Here the task is to find which shear strain between [110] and [001] gives GaAs (zinc blende) a mean nearest-neighbour distance of 2.4877 Å, within 0.0006 Å, and GFN1-xTB calculations in tblite do the work. We're limited here, because the only settings available for a run are 0, +0.75, +1.5 and +2.25 %.

The first run is at 0 %, and it comes out at 2.5011 Å. The first run lay at the limit of the available settings, and its value is too high. Of the settings left, +1.5 % is taken next. The result is 2.4924 Å. Following a straight line through the last two results lands us near +2.31 %. Running at the closest setting, +2.25 %, we get 2.4881 Å. This lands close enough to 2.4877 Å, so we are done after three runs.